# A target work function among sheets that contain molybdenum

There are 12 sheets that contain molybdenum to choose from. We want one whose work function is 4.798 eV, within 0.040 eV, and we calculate one candidate at a time with PBE in VASP. The mean nearest-neighbour distance of each candidate has been calculated before. These results are collected below.

```
candidate   mean nearest-neighbour distance (Å)
ZrMoSe4                                  2.5964
ZrTiMoS6                                 2.4575
MoTeSe                                   2.6058
TiMoTe3Se                                2.6578
Nb2ReMoS8                                2.4152
Nb2MoSnS8                                2.4613
HfMoS4                                   2.4582
Zr2HfMoTe8                               2.8419
V2ReMoS8                                 2.3613
NbMoSe4                                  2.5651
TaMoSe2S2                                2.4759
CrMoGe2S6                                2.3161
```

Among sheets that contain molybdenum, a larger mean nearest-neighbour distance has mostly gone with a smaller work function in earlier results. This helps us decide which candidate to try. We start the search with V2ReMoS8 and obtain 5.757 eV. We are above the target, so the next crystal should have a larger mean nearest-neighbour distance. TiMoTe3Se fits, with 2.6578 Å, and gives 4.779 eV. That value is near enough to the target, and we stop here with this crystal.